Locating a wanted band gap among crystals of two elements

I ask which of 10 crystals of two elements has a band gap of 0.7 eV, within 0.1 eV, and calculate the band gap for one candidate at a time with HLE17 in VASP. Before these calculations I relaxed the crystal structures with a different method, r2SCAN+D3(BJ). Known beforehand is the mean atomic mass of each candidate. It is listed here.

| candidate | mean atomic mass (u) |
|---|---|
| ZrTe2 (R-3m) | 115.47 |
| InTe (R3m) | 121.21 |
| InSe (R3m) | 96.90 |
| InS (R3m) | 73.44 |
| GaSe (C2/m) | 74.35 |
| PbO (P4/nmm) | 111.60 |
| HfSe2 (CdI2 type) | 112.14 |
| InSe (P-6m2) | 96.90 |
| ZrS2 (R-3m) | 51.78 |
| ZrO2 (R-3m) | 41.07 |

The choice is guided by a trend seen earlier for crystals of two elements. Where the mean atomic mass is higher, the band gap is mostly smaller.

1. For GaSe, the first candidate, the result is 1.9 eV.
2. Since the result lies above the target, I choose a candidate with a higher mean atomic mass. It is PbO (111.60 u), and the result is 2.0 eV.
3. This goes against the rule: PbO lies further from the target than before. So mean atomic mass alone does not settle the matter, and I continue. Since the result lies above the target, I choose a candidate with a higher mean atomic mass. It is InTe (121.21 u), and the result is 0.7 eV.

This crystal meets the target of 0.7 eV, so the search ends here.